This entry records a search for the biaxial strain in the (001) plane at which Si2GeSn (Pmm2) attains a volume per atom of 24.46 Å³ to within 0.03 Å³, using PBEsol in Quantum ESPRESSO 7.5. Calculations for this entry are available only at 0, +0.75, +1.5 and +2.25 %.

The opening run is made at 0 % and comes out at 23.85 Å³. The value so far is too low, and since stretching a crystal usually gives it more volume, the next setting to try is +1.5 %, which gives 24.26 Å³. A linear estimate from the last two results puts the target near +2.23 %, so the next run is at +2.25 %, the closest setting available, and gives 24.46 Å³. The result lies within the allowed deviation from the target, so the search ends after three runs.

All runs from the steps above are collected in the table below, kept in the order in which they were done.

```
strain (%)  volume per atom (Å³)
0                          23.85
1.5                        24.26
2.25                       24.46
```